A search among crystals of space group P6_3/mmc for a prescribed volume per atom

Sequential r2SCAN calculations in VASP are used to identify, among 12 crystals of space group P6_3/mmc, a crystal with a volume per atom of 20.809 Å³ within 0.700 Å³. The following table lists the known mean atomic mass of each candidate.

\begin{tabular}{lr}
\hline
candidate & mean atomic mass (u) \\
\hline
TiAlAu & 90.61 \\
GaAgO2 & 52.40 \\
MgCN2 & 16.08 \\
CsVBr3 & 84.71 \\
GaInS3 & 56.14 \\
AlCu3 & 54.41 \\
SrRuO3 & 47.34 \\
NaLiTe2 & 71.28 \\
BaPdSe3 & 96.13 \\
GaAuO2 & 74.67 \\
KLaO2 & 52.50 \\
CuO & 39.77 \\
\hline
\end{tabular}

For crystals of space group P6_3/mmc, a larger volume per atom is mostly found together with a higher mean atomic mass, according to earlier results. Candidates are chosen accordingly. For CuO, the first candidate, the calculated volume per atom is 12.657 Å³. The result is too low. Next is a crystal with a higher mean atomic mass: GaInS3, with 56.14 u. It gives 21.155 Å³. The crystal therefore matches the target of 20.809 Å³ within tolerance, after two runs.